The question here is at which strain along [11-20] under uniaxial stress the volume per atom of AlGaInSb3 (P3m1) reaches 30.982 Å³, within 0.020 Å³. I answered it with PBEsol calculations in VASP. Results can be computed for 0, +1.2, +2.4 and +3.6 %, but not for any other setting.

At +3.6 %, the first run gives 31.311 Å³. So far the result is too high. Since stretching a crystal usually gives it more volume, the next setting should be +1.2 %. The run with +1.2 % gives 30.990 Å³. The result matches 30.982 Å³ within the tolerance. So the search stops after two runs.